# Biaxial strain in the (11-20) plane required for a target minimum direct gap in VInC2 (R3m)

Calculations with PBE, carried out in CP2K 2026.2, were used to determine the biaxial strain in the (11-20) plane at which the minimum direct gap of VInC2 (R3m) equals 1.047 eV within 0.020 eV. Results exist for the settings 0, +1.5, +3 and +4.5 % only. Intermediate settings were not computed.

At 0 %, the initial calculation yields 1.190 eV.

The search began at the end of the range of settings. That result exceeded the target, which leaves settings in only one direction. Accordingly, +3 % followed, with a result of 1.056 eV.

The result is close enough to 1.047 eV, so no further runs are needed. The search took two runs.